## Screening of crystals that contain lead for a wanted formation energy

Calculations with PBE in Quantum ESPRESSO 7.5 are made for one candidate at a time, to find which of 11 crystals that contain lead has a formation energy of −0.6655 eV/atom within 0.0900 eV/atom.

The table below lists the volume per atom of the candidates as known from earlier calculations.

```
candidate,volume per atom (Å³)
Ba2SrPbO (P4/mmm),32.026
LaPb3 (Cu3Au type),30.878
SrTi2PbO6 (I-42m),12.345
Zr2SnPbO6 (Pmm2),14.874
HgPbS2 (P-4m2),31.466
SnPb (I-4m2),30.952
Cu2PbO2 (C2/c),15.576
CdSn2Pb3S6 (Pm),25.567
TaAlPb2O6 (P4/mmm),12.562
CdRh2GePb2 (Fmm2),20.744
Pb6SeS5 (P-3m1),27.525
```

The choice is guided by earlier results for crystals that contain lead, in which those with a larger volume per atom mostly have a higher formation energy.

1. The search starts with TaAlPb2O6, giving −2.1860 eV/atom.
2. The result falls short of the target, and a candidate with a larger volume per atom is therefore chosen, namely Pb6SeS5 (27.525 Å³). It yields −0.5582 eV/atom.
3. The last two results, joined by a straight line, suggest a volume per atom of about 26.539 Å³. Among those left, CdSn2Pb3S6 (25.567 Å³) is closest, and it gives −0.4904 eV/atom.
4. Contrary to the rule of thumb, CdSn2Pb3S6 gives a value further from the target, which shows that the volume per atom is not the only factor. The search goes on. Since the target has been exceeded, Cu2PbO2 is chosen for its smaller volume per atom of 15.576 Å³, and it gives −0.6883 eV/atom.

The target is met by this crystal, so no further candidates are examined.